**Finding the biaxial strain in the (001) plane that gives Zn6WO8 (Fm-3m) the wanted maximum zone-centre phonon frequency without LO shift**

Here the target is a maximum zone-centre phonon frequency without LO shift of 592.11 cm⁻¹ for Zn6WO8 (Fm-3m), within 0.70 cm⁻¹, and the quantity we vary is the biaxial strain in the (001) plane. Calculations are done with r2SCAN in the unnamed code. Keep in mind that calculations are available only at -3, -2, -1 and 0 %, so the answer has to be one of these settings.

The calculation at -3 % comes out at 606.92 cm⁻¹. Result of the first run, at an extreme setting: too high. Settings on one side are therefore excluded, and -2 % is run next. It gives 599.96 cm⁻¹. Drawing a straight line through the last two results, we expect the target at about -0.9 %. The nearest setting we can use is -1 %, and it gives 595.05 cm⁻¹. The linear estimate through the last two runs is about -0.4 %. At 0 %, the nearest setting available, the result is 592.32 cm⁻¹. The result lies within the tolerance, and we are done.